We ask at which pressure the maximum zone-centre phonon frequency without LO shift of ScHO2 (Cmc2_1) reaches 2900 cm⁻¹, within 10 cm⁻¹, and answer with rev-vdW-DF2 calculations in VASP. The answer has to come from a fixed set of settings, because runs are possible only at 0, 2, 4 and 6 GPa.

The first run, at 0 GPa, gives 3085 cm⁻¹.

Our first choice is the setting at one end of the range, and the result is too high. Only one side is left to search. We continue with 4 GPa, which gives 2900 cm⁻¹.

That value lies close enough to the target, 2900 cm⁻¹, and we stop after two runs.